Calculations with PBEsol in the unnamed code are used to find the biaxial strain in the (001) plane that brings the strain normal to the plane of Sr2TiNbO6 (P4/mmm) to -1.28 %, within 0.20 %. Calculations can be done at -3, -1.5, +1.5 and +3 % and at no other setting.

A first calculation at -1.5 % yields 0.81 %. It is known that a crystal that is stretched in a plane usually gets thinner across it. With the current value too high, the search continues at +3 %, which yields -1.41 %. The result lies close enough to -1.28 %, so the search stops after two runs.